This section looks for the strain along [001] under uniaxial stress that gives YIn2Cu3O6 (C2/m) a mean nearest-neighbour distance of 1.9215 Å, allowing a tolerance of 0.0007 Å. The calculations were carried out with PBEsol in VASP. In practice, runs were possible at the following settings and no others: -1.2, 0, +1.2 and +2.4 %.

At -1.2 %, the first calculation gives 1.9128 Å.

It is known that stretching a crystal usually moves its atoms apart. As the result up to this point was too low, this pointed towards 0 %, which gave 1.9166 Å.

A linear estimate from the last two runs puts the target at roughly +1.5 %, so the next run was at +1.2 %, the closest setting available. It gives 1.9211 Å.

This is close enough to 1.9215 Å to meet the tolerance, and so the search ended.